# Reaching a target minimum direct gap in ScZnInO4 (R3m) by varying the biaxial strain in the (11-20) plane

The aim is to find the biaxial strain in the (11-20) plane at which the minimum direct gap of ScZnInO4 (R3m) reaches 1.708 eV, within 0.010 eV. Calculations with PBEsol in VASP are used to answer this. Runs can be performed at -1.6, -0.8, 0, +0.8 and +1.6 %, and at no settings in between.

At 0 %, the first calculation gives a value of 1.795 eV. The result exceeds the target, and one run is not enough to tell which way to go. At -0.8 %, the second run yields 1.806 eV. The last step took the value further from the target, so +0.8 %, on the other side, is tried next, with a result of 1.732 eV. A straight line through the last two runs reaches the target at about +1.32 %. The nearest available setting is +1.6 %, which gives 1.670 eV. Both neighbouring settings, +0.8 % and +1.6 %, miss the tolerance, although the target of 1.708 eV lies between their results. The search therefore reports +0.8 % as the closest, with 1.732 eV. Interpolating linearly between the two results gives an estimate of about +1.11 %.

All runs are collected in the following table in the order in which they were carried out.

| strain (%) | minimum direct gap (eV) |
|---|---|
| 0 | 1.795 |
| -0.8 | 1.806 |
| 0.8 | 1.732 |
| 1.6 | 1.670 |